Which strain along [010] under uniaxial stress gives TaW2Mo (P2/m) a density of 16.653 g/cm³, within 0.010 g/cm³? Runs with PBEsol in GPAW settle this. The available settings are -2, -1, 0, +1 and +2 %. Runs cannot be performed anywhere else.

Run 1 at −2 %: 16.846 g/cm³.

The current result is too high. Given that stretching a crystal usually lowers its density, −1 % is the sensible next choice, and it yields 16.787 g/cm³.

A straight line through the two latest results meets the target near +1.3 %, so the next run is at +1 %: 16.659 g/cm³.

The result agrees with the target of 16.653 g/cm³ within the tolerance, so no further runs are needed.